Calculations with PBEsol in VASP are used to find the thickness of a film with (010) faces at which the density of states near the Fermi level of TiMo2 (P2_1/m) comes to 1.426 states/eV per atom, to within 0.020 states/eV per atom. Calculations are available only at 4.4, 6.6, 8.8 and 11 Å.

The search begins at 6.6 Å, where the result is 1.089 states/eV per atom. Since the result falls short of the target and the direction of the dependence is not yet known, a further run follows at 11 Å. The result there is 1.016 states/eV per atom. The change went in the wrong direction, so the search turns to the opposite side. At 4.4 Å the value is 1.436 states/eV per atom. With this result inside the tolerance, the search is complete after three runs.